Calculations with r2SCAN+D3(BJ) in the unnamed code are used, one candidate at a time, to find which of 13 crystals that contain arsenic reaches a band gap of 0.590 eV, allowing 0.060 eV. All structures were first relaxed with r2SCAN, and the properties were then calculated on those geometries.

Already known for all of them, the mean atomic mass is shown in the following table.

\begin{tabular}{lrr}
\hline
candidate & structure & mean atomic mass (u) \\
\hline
Cd2Sn2AsP3 & Cm & 78.76 \\
Ga3In4AsP6 & Cm & 66.37 \\
In5AsP2N2 & Cm & 73.90 \\
Ga3SbAsP & Imm2 & 72.80 \\
CuAsS2 & Pnma & 50.65 \\
Al2GaInSbAs3 & P1 & 73.13 \\
Ta2Nb3As5 & C2/m & 101.52 \\
AlIn6As7 & Cm & 88.60 \\
Zn2CuAs2O8 & P-1 & 36.32 \\
ZnAs & Pbca & 70.15 \\
Cs2AsPH4O8 & Pm & 31.48 \\
Al6As3P2N & Cm & 38.55 \\
Ga3InSb2As2 & P3m1 & 89.67 \\
\hline
\end{tabular}

Earlier results for crystals that contain arsenic point to a tendency for the band gap to be smaller when the mean atomic mass is higher, and the search makes use of this.

The crystal Ga3InSb2As2 comes first, and its band gap turns out to be 0.000 eV. To bring the result up, a crystal with a lower mean atomic mass is needed, and Cd2Sn2AsP3, with a mean atomic mass of 78.76 u, gives 0.000 eV. Since the result lies below the target, the next candidate should have a lower mean atomic mass. The crystal ZnAs, with 70.15 u, gives 0.615 eV. With this the result falls inside the tolerance, which identifies the crystal that was looked for.